The question is at which biaxial strain in the (0001) plane the density of Ni4Si3Ge (R3) reaches 6.93 g/cm³, within 0.01 g/cm³. I answered it with PBE calculations in VASP. Calculations can only be done at -3.6, -2.4, -1.2 and 0 %.

A first calculation at 0 % returns 6.79 g/cm³.

So far the value is too low. The next setting follows from the fact that stretching a crystal usually lowers its density, which points to -2.4 %. Its result is 6.93 g/cm³.

This is close enough to 6.93 g/cm³, and the search ends after two runs.